Finding the thickness of a film with (010) faces at which MgZnCd2Te4 (Cm) reaches a target minimum direct gap

At which thickness of a film with (010) faces does the minimum direct gap of MgZnCd2Te4 (Cm) reach 2.509 eV, within 0.040 eV? Calculations with PBE in SIESTA 5.4.2 should answer this. Keep in mind that runs are restricted to 4.6, 6.9, 9.2 and 11.5 Å.

The search begins at 6.9 Å, with a result of 1.886 eV. That is too low. One run alone does not tell which way to go, so the next is at 9.2 Å. It gives 1.873 eV.

Since the last step led away from the target, the next run is at 4.6 Å, on the opposite side. It gives 2.484 eV. That is within the tolerance, so the search stops here.